### Biaxial strain in its plane as a route to a target effective hole mass in In8Te4Se3S (single layer)

The question here is the biaxial strain in its plane at which In8Te4Se3S (single layer) attains an effective hole mass of 0.224 mₑ, within 0.004 mₑ, and it is answered by calculations with PBEsol in VASP 6.6.1. Runs could be performed at 0, +0.75, +1.5 and +3 % and at no other settings.

Starting at +3 %, the value obtained is 1.955 mₑ. With the first run placed at the extreme end of the range and its result too high, the search could only move in one direction. +1.5 % was therefore tried next, giving 0.224 mₑ. Since this is within the tolerance of the target value, the search was complete after two runs.